At which biaxial strain in the (11-20) plane does Ti (hcp) reach a mean nearest-neighbour distance of 2.898 Å, within 0.001 Å? This is answered with spline MEAM calculations in LAMMPS 22 Jul 2025. Only the settings -0.5, 0, +0.5 and +1 % are available for calculation.

The first run, at 0 %, gives 2.887 Å.

The last result was too low. The relevant physical fact is that stretching a crystal usually moves its atoms apart. Accordingly, +1 % was chosen next. This run gave 2.898 Å. The deviation from 2.898 Å is within the tolerance. In total, the search took two runs.